# Effective hole mass among crystals that contain gallium

This search looks for a crystal among 12 crystals that contain gallium whose effective hole mass comes to 0.14 mₑ, to within 0.01 mₑ. Each is calculated in turn with LDA in GPAW. Structures were relaxed beforehand with PBE.

Earlier calculations supply band gap for all candidates, listed below.

| candidate | band gap (eV) |
|---|---|
| Sc5Ga2N7 (C2/m) | 0.39 |
| Ga6P5N (C222) | 0.67 |
| GaInHgTe4 (I-4) | 0.46 |
| Al5GaAsP5 (Pmm2) | 1.33 |
| GaP (wurtzite) | 1.20 |
| Al2Ga2InP5 (Imm2) | 1.34 |
| Ga2HgTe4 (I-4) | 0.54 |
| Al2GaAs2P (I-4m2) | 1.17 |
| Al3Ga3AsP5 (P1) | 1.40 |
| ZnGa2Te4 (I-4) | 0.86 |
| AlGa5P6 (P3m1) | 1.25 |
| GaInO3 (R3c) | 1.38 |

Among crystals that contain gallium, earlier results link a larger band gap to a larger effective hole mass in most cases. The search uses this to pick the next candidate. Run 1, Ga6P5N: 0.19 mₑ. Result too high. Next candidate Ga2HgTe4, band gap 0.54 eV, smaller than before. Result 0.14 mₑ. That matches the target of 0.14 mₑ, so this crystal is the answer. Search closed after two runs.